We seek the strain along a shortest lattice vector under uniaxial stress at which the electron affinity of InSe (single layer) reaches 3.456 eV within 0.010 eV, using calculations with HSE06 in VASP 6.6.1. Structural relaxation was carried out beforehand with PBEsol. Runs exist for 0, +1, +2 and +4 % and for no other setting.

The calculation at +1 % comes first and gives 3.417 eV. The result is below the target. To find the direction, a second run is made at 0 %, which gives 3.366 eV. A linear estimate from the last two runs puts the target at about +1.8 %. The nearest setting available is +2 %, which gives 3.477 eV. Between the neighbouring settings +1 % and +2 % the result passes the target of 3.456 eV, yet neither run is within tolerance. The nearest result is 3.477 eV, from +2 %. Interpolating linearly gives about +1.7 % for the target.